The goal is an electron affinity of 4.569 eV, within 0.080 eV, among 11 films with (001) faces. The candidates are calculated one by one with RPBE in VASP 6.6.1. The geometries were taken from an earlier relaxation with PBEsol.

We start from the band gap of each candidate, which earlier calculations provide, as shown in the following table.

| candidate | crystal structure | film | band gap (eV) |
|---|---|---|---|
| Ti5Se2O8(001) | – | 12 Å, Se at the surface | 0.496 |
| SiGeO4(001) | P2_1 | 7.0 Å | 2.852 |
| BaSiN2(001) | Cmce | 11.3 Å | 1.916 |
| Al4SiO8(001) | C2/m | 7.4 Å | 2.530 |
| Ti5S2O8(001) | – | 12 Å, S at the surface | 0.972 |
| TiO2(001) | – | 12 Å, O at the surface | 1.434 |
| PtP2(001) | Pa-3 | 5.7 Å | 0.542 |
| SnO2(001) | Pa-3 | 7.7 Å | 0.836 |
| BaSeS3(001) | P2_1/m | 20.4 Å | 1.110 |
| GaInO3(001) | C2/m | 11.8 Å | 0.693 |
| TiGe2O6(001) | C2 | 17.3 Å | 3.680 |

The choice is guided by a pattern seen in earlier results for films with (001) faces: a larger band gap mostly comes with a smaller electron affinity.

A first calculation for GaInO3(001) gives an electron affinity of 5.642 eV. That is too high, so a crystal with a larger band gap is next: TiO2(001), whose band gap is 1.434 eV. It gives 4.566 eV. This crystal meets the tolerance, and the search closes after two runs.